Which of 12 crystals that contain niobium has a refractive index of 2.37, within 0.02? We calculated the refractive index with PBEsol in VASP, one candidate at a time.

The table below lists the minimum direct gap of each candidate from earlier calculations.

| candidate | structure | minimum direct gap (eV) |
|---|---|---|
| Ba2LaNbO6 | Fm-3m | 3.1 |
| ScNbO4 | P-4m2 | 2.2 |
| Ta2NbSbO10 | Pm | 2.2 |
| NaNbO3 | R3c | 2.7 |
| LuNbO4 | I4_1/amd | 4.0 |
| MgTaNbO6 | P4_2nm | 2.6 |
| ScNbSi2O8 | I-4m2 | 3.2 |
| LaNbSi2O8 | I-4m2 | 2.5 |
| NbInS2O2 | P2_1 | 1.8 |
| Rb2TaNbO6 | Fm-3m | 1.7 |
| KLiNb2O6 | C2 | 3.7 |
| Rb3NbO8 | I-42m | 3.0 |

Earlier results for crystals that contain niobium show that those with a larger minimum direct gap mostly have a lower refractive index. We used this to guide the choice.

Rb3NbO8 was calculated first. It gives 1.69. The value is too low. The next candidate, Rb2TaNbO6, has a smaller minimum direct gap of 1.7 eV and gives 2.51. A straight line through the last two results points to a minimum direct gap near 1.9 eV. The nearest candidate left is NbInS2O2 (1.8 eV), and it gives 3.05. The result for NbInS2O2 runs against the expected trend. So the minimum direct gap does not fully determine the outcome. To lower the result, we chose NaNbO3, whose minimum direct gap is larger (2.7 eV). This gives 2.33. The linear estimate for the minimum direct gap is 2.6 eV. Among those left, MgTaNbO6 is closest, at 2.6 eV. Its value is 2.36. The result is within the tolerance, so the search ends with this crystal after five runs.